We sought, among 13 crystals of two elements, one with a density of 10.20 g/cm³, within 0.30 g/cm³. The density was calculated for one candidate at a time, using PBE in VASP.

The mean atomic mass of each candidate is already known and listed below.

```
candidate,structure,mean atomic mass (u)
Ga2O3,I4/mmm,37.49
ZrO5,P-62m,28.54
WSe2,fluorite,113.93
WSe2,P4/mmm,113.93
BaS,NiAs type,84.70
CsOs,CsCl type,161.57
NaH3,P6_3/mmc,6.50
Be5H,I4/mmm,7.68
B5P,Pm,14.17
GaC4,Pm-3m,23.55
B3C,Pm-3n,11.11
RuC2,I4_1/amd,41.70
KF,P-3m1,29.05
```

The choice of the next candidate was based on earlier results for crystals of two elements, in which a higher mean atomic mass mostly accompanies a higher density.

For ZrO5, the first candidate, the calculated density is 4.62 g/cm³. Next, WSe2 (fluorite) was chosen for its higher mean atomic mass of 113.93 u, since the previous value was too low. It yields 9.49 g/cm³. Being too low, the value calls for a higher mean atomic mass. For CsOs, with 161.57 u, the result is 10.16 g/cm³. The search among crystals stopped here, with the sought crystal identified after three runs.